**Finding the biaxial strain in the (001) plane at which Al4SbAs2P (Pmm2) attains a target band gap**

I searched for the biaxial strain in the (001) plane at which the calculated band gap of Al4SbAs2P (Pmm2) equals 0.608 eV within 0.008 eV. All runs used PBEsol in VASP 6.6.1. I could run the calculations only at the following settings: 0, +1, +2 and +3 %.

I began at +2 %, which gave 0.671 eV. The value was too high. Since one run alone does not indicate the direction, a second run followed at +1 %, giving 0.631 eV. The last two runs, joined by a straight line, point to about +0.4 %. I therefore calculated at 0 % and obtained 0.593 eV. This search found no suitable setting. For the neighbouring settings 0 % and +1 %, the results lie on either side of 0.608 eV, each outside the tolerance. I take 0 %, at 0.593 eV, as the closest, and linear interpolation suggests about +0.4 %.